At which biaxial strain in the (001) plane does the density of AlIn3N4 (Cm) come to 5.847 g/cm³? The tolerance is 0.010 g/cm³. Runs are done with RPBE in SIESTA. Calculations can be done for -1.5, -0.75, 0, +0.75 and +1.5 % and for no other settings.

The first run is at 0 %. It gives 5.891 g/cm³. Current value: too high. Since stretching a crystal usually lowers its density, the search moves toward +1.5 %. The run at +1.5 % gives 5.793 g/cm³. The last two points on a straight line give about +0.67 % for the target. The run goes to +0.75 %, the nearest option, and gives 5.841 g/cm³. The value is within the tolerance. The target was 5.847 g/cm³. Runs made: three runs.